The aim is to find the biaxial strain in the (0001) plane at which the mean nearest-neighbour distance of As (R-3m) equals 2.539 Å to within 0.003 Å. I use r2SCAN+rVV10 calculations carried out with VASP 6.6.1. Calculations were feasible at -2.4, -1.2, 0, +1.2 and +2.4 % and at no other setting.

The initial run at +2.4 % gives a value of 2.552 Å. At this point my result was too high. It is known that stretching a crystal usually moves its atoms apart, so the next setting I chose was 0 %, and it yielded 2.522 Å. A linear estimate from the last two points gives about +1.4 %. I therefore run at +1.2 %, the nearest available setting, and get 2.537 Å. This is close enough to 2.539 Å to meet the tolerance, and I stopped there.